Here 12 crystals that contain aluminium are checked one at a time for a longitudinal speed of sound of 6.8 km/s, to within 0.2 km/s, using PET-MAD-S 1.6 in UPET 0.3.1.

The mean atomic mass of every candidate is already known and listed below.

```
candidate	structure	mean atomic mass (u)
AlGaInBSb4	Cm	88.7
Al4AsP3	P-4m2	34.5
Hf6Al2CN	C2/m	115.1
AlGaIn2N4	Pm	47.8
Al3GaB2N6	P3m1	21.4
GaAlP2	Pmn2_1	39.7
Al3GaPd4	R3	72.0
Al2In2BiAs3	Pm	89.7
AlGa4Bi5	I-4	135.1
AlN	rock salt	20.5
Al8Sb4AsP3	I-4m2	54.4
Sc2AlInN4	Pmmm	36.0
```

Among crystals that contain aluminium, a higher mean atomic mass has mostly gone with a lower longitudinal speed of sound in earlier results. That guides the choice here.

For Al2In2BiAs3, the first candidate, the calculation gives 4.1 km/s. That is too low, so next is a crystal with a lower mean atomic mass. This is AlGaIn2N4, at 47.8 u, and it gives 6.7 km/s. That fits the target of 6.8 km/s. The crystal is found after two runs.